Which of 10 crystals of three elements has a longitudinal speed of sound of 4.3 km/s, within 0.1 km/s? We calculate the longitudinal speed of sound for one candidate at a time, with optB88-vdW in VASP.

The table below lists the mean nearest-neighbour distance of every candidate, taken from earlier calculations.

```
candidate	mean nearest-neighbour distance (Å)
TiTaW2 (Heusler)	2.779
LiAlAg2 (Heusler)	2.739
CuPd2Sn (P4/mmm)	2.796
CaTiO3 (cubic perovskite)	2.095
BaZrO3 (cubic perovskite)	2.287
Ca3PbO (Pm-3m)	2.615
Al2CoPt (Heusler)	2.584
NbNiSi (half-Heusler)	2.456
ZrPtSi (half-Heusler)	2.658
Al2CoNi (Heusler)	2.486
```

In earlier results for crystals of three elements, the longitudinal speed of sound mostly falls as the mean nearest-neighbour distance rises, so a larger mean nearest-neighbour distance points to a lower longitudinal speed of sound. This guides our choice. Starting with Al2CoNi, we get a longitudinal speed of sound of 6.4 km/s. Since the value is too high, the next candidate has a larger mean nearest-neighbour distance: CuPd2Sn with 2.796 Å, giving 4.3 km/s. This is the crystal we were looking for.